Search over shear strain between [010] and [100] for a target effective hole mass in VPO5 (C2/m)

The aim is to find the shear strain between [010] and [100] for which VPO5 (C2/m) has an effective hole mass of 2.302 mₑ, with a tolerance of 0.010 mₑ. Each run is a calculation with PBEsol in GPAW with local orbitals. Results can be looked up for the settings 0, +1.5, +3 and +4.5 %, but not for any intermediate setting.

We start at 0 %, which gives 2.204 mₑ. The first run was made at an extreme setting, and the result was below the target. Only one side of the range is left to try. With +1.5 % the value is 2.232 mₑ. A straight line through the last two runs reaches the target at about +5.2 %. The nearest setting available is +4.5 %, which gives 2.424 mₑ. Drawing a straight line through the last two results, we expect the target at about +2.6 %. The run at +3 %, the nearest setting we can use, gives 2.300 mₑ. That is close enough to the target of 2.302 mₑ, and the search ends after four runs.